The aim is to identify the biaxial strain in the (001) plane for which the minimum direct gap of Zn2SiGeN4 (Pc) equals 2.557 eV to within 0.010 eV. This is addressed by calculations with VASP at the PBEsol level. Runs are possible at 0, +0.75, +1.5 and +2.25 % only, and no other settings were considered.

The search is started at 0 %, which yields 2.736 eV. Since the value at the extreme setting used first was too high, the search was continued on the only remaining side, with +0.75 %. A value of 2.671 eV was obtained. A straight line through the last two results reaches the target at about +2.07 %. The nearest available setting, +2.25 %, gives 2.445 eV. The last two runs define a straight line that meets the target near +1.51 %. The closest setting that can be used is +1.5 %, which gives 2.564 eV. Since the deviation from 2.557 eV is within the tolerance, this setting was accepted and the search was terminated after four runs.